### A target density among crystals that contain silicon

Calculations with optB88-vdW in CP2K 2026.2 are used, one candidate at a time, to find which of 10 crystals that contain silicon has a density of 7.26 g/cm³ to within 0.10 g/cm³.

The following table gives the known mean atomic mass of every candidate.

\begin{tabular}{lrr}
\hline
candidate & structure & mean atomic mass (u) \\
\hline
VWSi3Ge & Cm & 65.28 \\
TiSi3O8 & C2/m & 21.68 \\
Si4Ge2SnC3 & Cm & 41.23 \\
HfTiWSi6 & P2 & 64.30 \\
AgPdSi2 & Cmcm & 67.62 \\
Hf2SiC & R-3m & 99.27 \\
SiO2 & I-42d & 20.03 \\
WSi3C4 & P3m1 & 39.52 \\
SiSn & zinc blende & 73.40 \\
ZrHfMo2Si4 & Pmm2 & 71.74 \\
\hline
\end{tabular}

Among crystals that contain silicon, a higher mean atomic mass has mostly gone with a higher density in earlier results, and the choice of candidates follows this. The first candidate is Hf2SiC, with a density of 10.54 g/cm³. With the value too high, HfTiWSi6 follows, having a lower mean atomic mass of 64.30 u. It gives 7.22 g/cm³. After two runs, HfTiWSi6 is found to meet the target of 7.26 g/cm³ with 7.22 g/cm³.